Among 17 crystals that contain tin, the workflow searches for one with a maximum zone-centre phonon frequency without LO shift of 380.8 cm⁻¹ within 30.0 cm⁻¹. The maximum zone-centre phonon frequency without LO shift is obtained from MACE-MPA-0 calculations in MACE, one candidate at a time. Earlier calculations provide the mean nearest-neighbour distance for every candidate, as shown in the following table.

| candidate | mean nearest-neighbour distance (Å) |
|---|---|
| In2GeSnO7 (Cm) | 1.907 |
| ScTaSn2O6 (P4/mmm) | 2.153 |
| Co2NiSn (Heusler) | 2.558 |
| TaInSn2O6 (P4/mmm) | 2.163 |
| HfZn3SnO7 (I4mm) | 1.996 |
| Ta3Mn3Sn2 (P-6m2) | 2.811 |
| LiTbSn (half-Heusler) | 2.864 |
| CdSnH2O4 (Pm) | 1.438 |
| PbSnS2 (R-3m) | 2.954 |
| Ta3Sn (Pm-3n) | 2.727 |
| Si2Ge3Sn (Imm2) | 2.452 |
| Al2GeSnO6 (R3) | 1.956 |
| HfSnS4 (I-4) | 2.411 |
| Ti2SnPbO6 (Amm2) | 1.957 |
| Au3PdSn4 (P-3m1) | 2.813 |
| Zn3CdSn2O8 (Imm2) | 2.081 |
| MgGe2SnO7 (C2) | 1.820 |

Earlier results for crystals that contain tin show that those with a larger mean nearest-neighbour distance mostly have a lower maximum zone-centre phonon frequency without LO shift. The next candidate is chosen with this in mind.

Starting with Au3PdSn4, the calculated maximum zone-centre phonon frequency without LO shift is 170.3 cm⁻¹.

The last result falls short of the target, so Ta3Sn is calculated next, with a smaller mean nearest-neighbour distance of 2.727 Å. It gives 133.9 cm⁻¹.

Contrary to the rule of thumb, Ta3Sn lies further from the target than the previous candidate. This shows that the mean nearest-neighbour distance is not the only factor, and the search goes on. Since the value is too low, a candidate with a smaller mean nearest-neighbour distance is chosen next. This is Si2Ge3Sn, whose mean nearest-neighbour distance is 2.452 Å, and its result is 297.4 cm⁻¹.

By a straight line through the two latest results, the target lies near a mean nearest-neighbour distance of 2.312 Å. So next is HfSnS4, at 2.411 Å: 378.5 cm⁻¹.

The search is complete after four runs, because this crystal matches the target within the tolerance.